We look for an effective hole mass of 0.557 mₑ, within 0.070 mₑ, among 12 crystals that contain aluminium. The candidates are calculated one after the other with RPBE, run in SIESTA. The atomic positions and cell shapes had already been relaxed with PBE. The present calculations start from those structures.

Earlier calculations provide a useful starting point. The table lists the band gap of every candidate.

```
candidate	band gap (eV)
Al2Ga5N7 (R-3m)	1.09
YSc4Al2InN8 (Cm)	2.28
Al3InN4 (P3m1)	1.50
LuAlS3 (C2/m)	1.83
Al2Ga4As3P3 (P3m1)	0.98
Al2GaInO6 (R3)	3.02
Al2In2AsP3 (R3m)	1.49
HfAl2PbO6 (Imm2)	3.07
Al2AsP (Pm)	1.41
Al2In4As3P3 (P3m1)	0.62
Sc2Al3BN6 (P3m1)	2.28
Al4GaAs5 (Imm2)	1.62
```

We can make use of earlier results for crystals that contain aluminium. In those, the band gap and the effective hole mass mostly rise together, so a larger band gap points to a larger effective hole mass. We start the search with Al2Ga4As3P3 and obtain 0.222 mₑ. The value is below the target. We therefore choose Al2AsP, which has a larger band gap of 1.41 eV, and obtain 0.292 mₑ. Drawing a straight line through the last two results, we expect the target near a band gap of 3.04 eV. The closest remaining candidate is Al2GaInO6 at 3.02 eV, and it gives 1.838 mₑ. Following the straight line through the last two results leads to a band gap near 1.69 eV. The best match left is Al4GaAs5, at 1.62 eV. Its value is 0.205 mₑ. A straight line through the last two results puts the target at a band gap of about 1.92 eV. Of the crystals left, LuAlS3 comes nearest, with 1.83 eV. It gives 0.565 mₑ. This is within the tolerance of the target, so this crystal is the one we were looking for.